Task: find the biaxial strain in the (001) plane at which the density of ZrTaCo4Si4 (Cmmm) reaches 7.81 g/cm³, within 0.02 g/cm³. Calculations use MS-B86bl in VASP. Calculations are restricted to the settings -1.6, -0.8, 0, +0.8 and +1.6 %.

Run 1 at -0.8 %: 8.10 g/cm³. The result so far is too high, and stretching a crystal usually lowers its density. On that basis the search continues with 0 %, which returns 8.01 g/cm³.

A straight line through the two latest points meets the target near +1.78 %, so +1.6 % is chosen. Result: 7.82 g/cm³. This agrees with the target within tolerance, which ends the search.

The table below lists all runs described above, in the order in which they were made.

| strain (%) | density (g/cm³) |
|---|---|
| -0.8 | 8.10 |
| 0 | 8.01 |
| 1.6 | 7.82 |